**Finding a target Young's modulus among crystals that contain aluminium**

The aim was to find which of 12 crystals that contain aluminium had a Young's modulus of 146.98 GPa, within 7.00 GPa. The Young's modulus was calculated for one candidate at a time with PET-OMat-S in UPET.

Before the search, the volume per atom of each candidate was already known from earlier calculations:

```
candidate           volume per atom (Å³)
Al10NiW (P312)                     15.30
ScAl8Co4 (I4/mmm)                  13.90
Al2FeRuO6 (R3)                      9.87
MnAl5Co2PtIr (Pm)                  12.81
Al2Ga5InAs8 (Pm)                   24.44
Mn2AlBi (Pmn2_1)                   17.43
Al4CuIr5 (P4/mmm)                  13.62
AlWMo2N4 (Cm)                      12.31
Al2PtRh (C2/m)                     14.75
NaZn2AlTe4 (I-42m)                 32.26
AlAuS2 (P6_3/mmc)                  19.89
Al4GaAs5 (Cm)                      23.60
```

In earlier results for crystals that contain aluminium, those with a larger volume per atom mostly had a lower Young's modulus, and this trend guided the search. The search started from Al2FeRuO6, which gave 229.91 GPa. This was too high, so a crystal with a larger volume per atom came next: Al10NiW, with a volume per atom of 15.30 Å³. It gave 128.09 GPa. A linear estimate from the last two results placed the target near a volume per atom of 14.29 Å³. The closest remaining candidate was ScAl8Co4, at 13.90 Å³, which gave 192.46 GPa. A straight line through the last two results put the target at a volume per atom of about 14.89 Å³. Of the crystals left, Al2PtRh came nearest (14.75 Å³), and it gave 146.85 GPa. This crystal met the target of 146.98 GPa and was therefore the one sought.